### Screening crystals of four elements by effective hole mass

An effective hole mass of 0.643 mₑ, within 0.060 mₑ, is wanted from one of 12 crystals of four elements. Calculations with PBEsol in GPAW test the candidates one after another. Each candidate's minimum direct gap, taken from earlier calculations:

```
candidate,minimum direct gap (eV)
LiZr2BiSe6 (Pmm2),0.9
K2Ge2I3Br3 (Cm),0.6
AlGaInAs3 (Imm2),0.5
Cs2Pb2IBr5 (Cmmm),1.4
Zn6Te2SeS3 (P3m1),0.3
HfTi2SiO8 (Pmm2),2.0
B3SbAsP (P3m1),1.6
BaSrNb4O12 (P2/m),3.7
MgZn5Te3S3 (P3m1),0.4
MgCdSnO3 (Pmm2),0.9
Cs2LiGaCl6 (P4/mmm),1.0
Cs2Sn2BrCl5 (Cmmm),0.4
```

Earlier results for crystals of four elements link the two properties: a larger minimum direct gap usually means a larger effective hole mass. We use this to choose.

1. The first candidate is Cs2LiGaCl6. Its effective hole mass comes out as 1.499 mₑ.
2. That is too high. So we take a crystal with a smaller minimum direct gap: Zn6Te2SeS3, at 0.3 eV. It gives 0.287 mₑ.
3. Assuming a straight line through the last two results, the target lies at a minimum direct gap of about 0.5 eV. We pick AlGaInAs3, whose minimum direct gap of 0.5 eV is closest, and get 0.090 mₑ.
4. The rule of thumb failed for AlGaInAs3. Its result is further from the target, so minimum direct gap is not the whole story. The search continues. Since the value is too low, the next candidate has a larger minimum direct gap. That is LiZr2BiSe6, with 0.9 eV. Its result is 0.645 mₑ.

The target was 0.643 mₑ, and this crystal meets it. We stop after four runs.